Using SevenNet-l3i5 in SevenNet 0.13.0, we calculate the longitudinal speed of sound of 9 crystals of 5 elements one at a time until one comes to 6.1 km/s, within 0.1 km/s. The mean nearest-neighbour distance of each candidate is known from earlier calculations and is listed below.

```
candidate,structure,mean nearest-neighbour distance (Å)
AlGaIn2S5O,Cm,2.296
BaSrHfTiO6,Pmmm,2.183
Cd4SiGe3As4P4,P1,2.422
AlInHgTe2Se2,C2,2.584
ZrHfGeSnO8,Pm,2.020
MgZnCdCuO4,Pm,2.011
Hf4Si2GeSnO16,P-4m2,1.810
BaSrLiReO6,F-43m,2.122
Mg4SiGe2SnO12,P1,1.820
```

In earlier results for crystals of 5 elements, candidates with a larger mean nearest-neighbour distance have mostly had a lower longitudinal speed of sound, which points the search in a useful direction. The first candidate is Hf4Si2GeSnO16, with a longitudinal speed of sound of 6.5 km/s. To bring the value down, we pick Mg4SiGe2SnO12, whose mean nearest-neighbour distance of 1.820 Å is larger. This yields 6.4 km/s. Too high. The next candidate, MgZnCdCuO4, has a larger mean nearest-neighbour distance (2.011 Å) and gives 5.1 km/s. There is no match, then. According to both the search rule and the results in hand, the crystal we want ought to have a mean nearest-neighbour distance somewhere between 1.820 Å and 2.011 Å. None of the untried candidates lies between those values. Of everything computed, Mg4SiGe2SnO12 came closest, at 6.4 km/s.